Sought: a crystal among 13 crystals of space group C2/m that contain oxygen with an electronic permittivity of 4.795, to within 0.100. Calculations use PBEsol in VASP, one candidate after another.

The table lists the minimum direct gap for each candidate, taken from earlier calculations.

| candidate | minimum direct gap (eV) |
|---|---|
| VInO4 | 3.0 |
| ZnBeO2 | 2.3 |
| Sr2BiSbO6 | 2.7 |
| HfGeO4 | 3.7 |
| YAl2Cu3O6 | 2.0 |
| ZnPb2O3 | 1.9 |
| Si3SnO8 | 3.3 |
| Mg2TiGeO6 | 2.4 |
| Na3GaO3 | 2.5 |
| ScGaCu2O4 | 1.4 |
| Ba2Nb2O7 | 4.4 |
| Y2Ge2O7 | 4.0 |
| Sr2PtSeO6 | 2.2 |

Earlier results for crystals of space group C2/m that contain oxygen link minimum direct gap and electronic permittivity: where the minimum direct gap is larger, the electronic permittivity is mostly lower. This rule guides the search. The first calculation, for Si3SnO8, gives 3.753. That lies below the target. Choosing a smaller minimum direct gap leads to Mg2TiGeO6, at 2.4 eV, which gives 4.834. It is therefore the crystal that was sought, and no further candidates need checking.